YB2 (P6/mmm) and share of Y replaced by Zr: a step-by-step search for a wanted Grüneisen parameter

This search asks which share of Y replaced by Zr gives YB2 (P6/mmm) a Grüneisen parameter of 1.338, with a tolerance of 0.005. The answer comes from a series of calculations with PBEsol in VASP 6.6.1. Only 0, 25, 50, 75 and 100 % are available as settings for the runs, and any answer must be chosen from among them.

To get started, we calculate at 50 % and obtain 1.301. That lies below the target, and one run alone cannot tell us the direction. A second run at 75 % gives 1.327. Since the direction was right but the distance too small, the next run is at 100 %, which yields 1.340. That result is close enough to the target, 1.338, and the search ends after three runs.